The pressure needed for a set lattice parameter b of Si2SnC (Pmm2)

Search over pressure for Si2SnC (Pmm2), target lattice parameter b 4.45 Å within 0.01 Å, using r2SCAN in GPAW. Choice of setting is restricted to 0, 1.5, 3 and 4.5 GPa.

The first setting, 0 GPa, gives 4.59 Å. The value is too high. Since pressure usually shortens the lattice parameters, the next setting is 3 GPa, which gives 4.49 Å. A straight line through the last two results points to about 4.2 GPa. 4.5 GPa is the nearest setting and gives 4.45 Å. This lies within tolerance. No further runs are needed.